The minimum direct gap of ZnGeN2 (Pna2_1) depends on the biaxial strain in the (010) plane. Runs with PBE in SIESTA are used to find where it comes to 1.53 eV, within 0.02 eV. Runs can only be done at -2.4, -1.2, 0, +1.2 and +2.4 %. Nothing in between is available.

The search begins at −1.2 %, with a result of 1.94 eV. This is too high, and a single run does not show which way to go. A second run at +1.2 % gives 1.72 eV. Joining the last two results by a straight line gives about +3.3 % for the target. At +2.4 %, the nearest setting, the result is 1.53 eV. The target of 1.53 eV is met within the tolerance, and the search finishes after three runs.

The following table summarizes every run so far, in chronological order.

```
strain (%),minimum direct gap (eV)
-1.2,1.94
1.2,1.72
2.4,1.53
```